The question is which pressure brings the maximum zone-centre phonon frequency without LO shift of NiSb (NiAs type) to 309.03 cm⁻¹, with a tolerance of 4.00 cm⁻¹. It is answered with PBEsol calculations in Quantum ESPRESSO 7.5. No runs can be made at settings other than 0, 5, 10, 15 and 20 GPa.

The initial run is at 0 GPa. It gives 265.76 cm⁻¹. Starting from an extreme setting gave a value that is too low. That leaves settings on one side only, and the next run, with 5 GPa, gives 289.27 cm⁻¹. A linear estimate based on the last two runs gives roughly 9.2 GPa. The next run uses 10 GPa, nearest to that, and yields 308.20 cm⁻¹. The value falls inside the tolerance, which ends the search.